Here is our question. At which share of Co replaced by Ni does the volume per atom of Ti2CoW (P4/mmm) reach 14.641 Å³, within 0.010 Å³? We answer it with PET-OMat-S calculations in UPET. Only the following settings can be chosen for a run: 0, 33.3, 66.7 and 100 %.

We begin at 100 %. The first run gives 14.874 Å³. The first run sat at one end of the range of settings, and its result came out too high. That leaves settings on one side only. The next run, at 66.7 %, gives 14.796 Å³.

Draw a straight line through the last two runs. It reaches the target at about 1 %. The nearest available setting is 0 %, which gives 14.647 Å³. The result is close enough to the target of 14.641 Å³. We can stop the search now.

For reference, the following table collects all the runs in the order we made them.

| share replaced (%) | volume per atom (Å³) |
|---|---|
| 100 | 14.874 |
| 66.7 | 14.796 |
| 0 | 14.647 |